Using optB88-vdW in SIESTA, we looked for the biaxial strain in the (001) plane at which the mean nearest-neighbour distance of Ta (bcc) equals 2.8875 Å to within 0.0010 Å. The calculations can only be carried out at 0, +1, +2 and +3 %, so the answer has to come from among these settings.

At 0 %, the first calculation yields 2.8665 Å. Our current value is too low. Physics points the way here: stretching a crystal usually moves its atoms apart. Following that, we moved to +2 % and obtained 2.8809 Å. A linear estimate based on the last two runs suggests about +2.9 %, so the next run is at +3 %, which comes out at 2.8879 Å. This lies within the tolerance of the target, so the search ends here, after three runs.